The search covers 9 crystals that contain lithium. Goal: a mean nearest-neighbour distance of 2.64 Å, within 0.04 Å. Each candidate is run separately with PET-OMAD-S in UPET 0.3.1.

Candidates with their known mean atomic mass:

```
candidate             mean atomic mass (u)
NaLiS (half-Heusler)                  20.7
Li2Zn3Te4 (P-43m)                     80.0
LiB2C4 (Amm2)                         10.9
LiAg3I4 (P-43m)                      104.8
LiIn2AgS4 (I-4)                       59.1
LiNbGeO5 (Pnma)                       31.6
Li6ICl5 (Cmmm)                        28.8
LiMgIn2 (F-43m)                       65.2
LiCoO2 (P6_3mc)                       24.5
```

Earlier results for crystals that contain lithium show that a higher mean atomic mass mostly goes with a larger mean nearest-neighbour distance. This guides the choice.

The first candidate is LiNbGeO5. Its mean nearest-neighbour distance comes out as 1.80 Å. The last result is below the target, so the search moves to a higher mean atomic mass. Li2Zn3Te4, with 80.0 u, gives 2.66 Å. The search ends here, after two runs. This crystal is the one sought.